**The band gap of Na3LiS4 (P-3m1) as a function of biaxial strain in the (0001) plane, and where it meets the target**

To see at which biaxial strain in the (0001) plane Na3LiS4 (P-3m1) attains a band gap of 2.417 eV, within 0.010 eV, we run a sequence of calculations with HSE06@PBE in GPAW 26.7.0. The crystal structures were relaxed beforehand with LDA. The calculations are limited to a fixed set of settings, namely -2.4, -1.2, 0, +1.2 and +2.4 %, and no values in between are available.

We begin at 0 % and obtain 2.388 eV. That is too low, and from one run we cannot tell which way to go. So we try −2.4 % as well, which gives 2.250 eV. We moved further from the target with that step. At +1.2 %, on the opposite side, the result is 2.443 eV. Here the search ends without a match. The settings 0 % and +1.2 % are neighbours, and the target of 2.417 eV falls between their results, but neither result lies within the tolerance. The closer of the two is +1.2 %, at 2.443 eV. A straight line between the two results would reach the target at about +0.6 %.